Finding the strain along [100] under uniaxial stress that gives Nb2W2SeS7 (Pm) a chosen volume per atom

At what strain along [100] under uniaxial stress does the volume per atom of Nb2W2SeS7 (Pm) reach 18.00 Å³, within 0.02 Å³? We answer this with calculations using PBE+D3(BJ) in VASP. Only the following settings are available for runs: -3.6, -2.4, -1.2 and 0 %.

At 0 %, the starting point, the result is 18.30 Å³. Our current result is too high. We know that stretching a crystal usually gives it more volume, and this tells us to move to -1.2 %. There the value is 18.15 Å³. The linear estimate from the last two runs is about -2.4 %. The nearest setting we can use is -2.4 %, and it yields 18.01 Å³. This result is close enough to the target of 18.00 Å³, and we stop here after three runs.